Tuning the lattice parameter a of LaYIn2O6 (P3m1) through the pressure

Our task concerns LaYIn2O6 (P3m1). We look for the pressure at which its lattice parameter a is 3.6113 Å, within 0.0020 Å. The calculations use PBEsol and run in Quantum ESPRESSO. Keep in mind that only a few settings are available. They are 0, 3, 6 and 9 GPa.

We begin at 0 GPa. The first run gives 3.6468 Å. The current value is too high. Here the physics helps, since pressure usually shortens the lattice parameters. The next setting is therefore 6 GPa. It gives 3.6187 Å. We are getting closer. To reach the target, we go further, to 9 GPa. This yields 3.6070 Å. Between 6 GPa and 9 GPa there are no more settings to try. The target of 3.6113 Å sits between their two results. Both results fall outside the tolerance. We report 9 GPa as the closest, with 3.6070 Å. A straight line through both results meets the target near 7.9 GPa.